The aim is to find which of 9 crystals that contain ruthenium has a density of 9.6 g/cm³, within 0.2 g/cm³. The density is calculated for one candidate at a time, with MACE-MPA-0 in MACE.

The table below gives the known mean atomic mass for every candidate.

```
candidate               mean atomic mass (u)
CoRhRu (P3m1)                          87.64
La2AlRuSe6 (P4/mmm)                    87.97
CoNiRuSi6 (I4mm)                       43.02
MnRu2Si (Heusler)                      71.29
FeCo3Ni3Ru (P-4m2)                     63.72
Sr2ScRuO6 (R-3)                        41.73
TaNbRu2 (P4/mmm)                      119.00
TiTa2RuPb4O12 (I4/mmm)                 76.58
Al2CuRu (P4mm)                         54.64
```

Earlier results for crystals that contain ruthenium show that those with a higher mean atomic mass mostly have a higher density. This guides the choice of candidates.

Sr2ScRuO6 is calculated first. The result is 5.3 g/cm³. A result that is too low calls for a higher mean atomic mass. The candidate CoRhRu has 87.64 u. It yields 11.0 g/cm³. A straight line through the last two results puts the target at a mean atomic mass of about 76.36 u. Of the crystals left, TiTa2RuPb4O12 comes nearest (76.58 u) and gives 9.5 g/cm³. This crystal is therefore the one that was sought.